## Ionisation energy across films that contain aluminium: a screening study

Which of the 15 films that contain aluminium reaches an ionisation energy of 4.7 eV, within 0.1 eV? To answer this, PBEsol calculations in the unnamed plane-wave code are run for one candidate at a time.

Earlier calculations give the mean nearest-neighbour distance of each candidate, as listed below.

```json
[
  {"candidate": "Al3InSb3As(11-20)", "crystal structure": "R3m", "film": "17.3 Å", "mean nearest-neighbour distance (Å)": 2.5794},
  {"candidate": "Al4GaAsP4(11-20)", "crystal structure": "R3m", "film": "3.9 Å", "mean nearest-neighbour distance (Å)": 2.3051},
  {"candidate": "AlAgS2(11-20)", "crystal structure": "P3m1", "film": "8.7 Å", "mean nearest-neighbour distance (Å)": 2.3181},
  {"candidate": "AlGaInSb3(100)", "crystal structure": "Imm2", "film": "8.9 Å", "mean nearest-neighbour distance (Å)": 2.6807},
  {"candidate": "TiAlBi2O6(11-20)", "crystal structure": "R-3", "film": "5.5 Å", "mean nearest-neighbour distance (Å)": 1.8876},
  {"candidate": "AlGa4SbAs4(010)", "crystal structure": "Cm", "film": "6.1 Å", "mean nearest-neighbour distance (Å)": 2.4644},
  {"candidate": "Al4SbP3(11-20)", "crystal structure": "R3m", "film": "9.9 Å", "mean nearest-neighbour distance (Å)": 2.3823},
  {"candidate": "AlInAs2(11-20)", "crystal structure": "R3m", "film": "12.5 Å", "mean nearest-neighbour distance (Å)": 2.4893},
  {"candidate": "AlGa4N5(10-10)", "crystal structure": "–", "film": "14 Å, Al at the surface", "mean nearest-neighbour distance (Å)": 1.8891},
  {"candidate": "GaAlP2(010)", "crystal structure": "Pmc2_1", "film": "20.0 Å", "mean nearest-neighbour distance (Å)": 2.3407},
  {"candidate": "AlGaO3(010)", "crystal structure": "Cc", "film": "8.4 Å", "mean nearest-neighbour distance (Å)": 1.7307},
  {"candidate": "LaAlO3(11-20)", "crystal structure": "R-3c", "film": "10.7 Å", "mean nearest-neighbour distance (Å)": 1.9680},
  {"candidate": "Al2In2P3N(11-20)", "crystal structure": "P3m1", "film": "5.8 Å", "mean nearest-neighbour distance (Å)": 2.2546},
  {"candidate": "Al2GaIn2As5(11-20)", "crystal structure": "R3m", "film": "8.3 Å", "mean nearest-neighbour distance (Å)": 2.4910},
  {"candidate": "LiAlO2(001)", "crystal structure": "P4_12_12", "film": "4.7 Å", "mean nearest-neighbour distance (Å)": 1.7320}
]
```

The choice draws on earlier results for films that contain aluminium: those with a larger mean nearest-neighbour distance mostly show a lower ionisation energy. Starting with Al2GaIn2As5(11-20), the calculation gives 5.1 eV. Since the result is above the target, the next candidate has a larger mean nearest-neighbour distance. The choice is AlGaInSb3(100) (2.6807 Å), which gives 4.6 eV. Its value matches the target of 4.7 eV within the tolerance, so the search ends here.